At which pressure does the Poisson's ratio of BAs (zinc blende) reach 0.139, within 0.003? We answer this with PBE calculations in VASP. Runs can be performed at 0, 3, 6, 9 and 12 GPa, but not at any intermediate setting.

A first run at 3 GPa gives 0.155. Too high so far. To see which way to move, we add a run at 0 GPa, giving 0.140. This lies within the tolerance, which completes the search.